I was looking for one among 14 films that contain antimony with an electron affinity of 4.46 eV, to within 0.04 eV. Each candidate was calculated in turn in VASP 6.6.1 using r2SCAN. I used structures that had been relaxed beforehand with PBE.

I started from the band gap values that earlier calculations had produced for the candidates:

\begin{tabular}{lrrr}
\hline
candidate & crystal structure & film & band gap (eV) \\
\hline
ZnSnSb2(110) & I-42d & 9.0 Å & 0.25 \\
CuSbSe2(010) & Pnma & 10.1 Å & 0.64 \\
Al2InSb2As(11-20) & P3m1 & 4.4 Å & 1.77 \\
PbSb2O6(11-20) & P-31m & 10.8 Å & 2.72 \\
Al4InSb5(11-20) & R3m & 6.7 Å & 0.29 \\
InSb(110) & zinc blende & 11.7 Å & 0.77 \\
AlGaBiSb(11-20) & – & 9 Å, Bi at the surface & 0.77 \\
AlIn2Sb2As(11-20) & P3m1 & 9.0 Å & 1.16 \\
In3SbAsP(100) & Imm2 & 11.1 Å & 0.70 \\
GaIn3Sb4(010) & Cm & 9.3 Å & 0.89 \\
Sn2Sb2Se5(010) & Cm & 11.8 Å & 1.13 \\
Al3SbAs2(110) & – & 12 Å, Sb at the surface & 0.77 \\
Al5GaSb6(010) & Cm & 6.6 Å & 0.25 \\
Sb4Te5Se(010) & C2/m & 8.5 Å & 1.02 \\
\hline
\end{tabular}

Earlier results for films that contain antimony showed that those with a larger band gap mostly had a smaller electron affinity, so I used that to guide the choice. The search began with Al5GaSb6(010), for which I got 4.80 eV. Since the value was too high, I went for InSb(110), with a larger band gap of 0.77 eV. It came out at 3.98 eV. A straight line through the last two results put the target at a band gap of about 0.47 eV. Of the crystals left, CuSbSe2(010) came nearest (0.64 eV), and it gave 4.45 eV. That matched the target of 4.46 eV within the tolerance, which made this crystal the answer.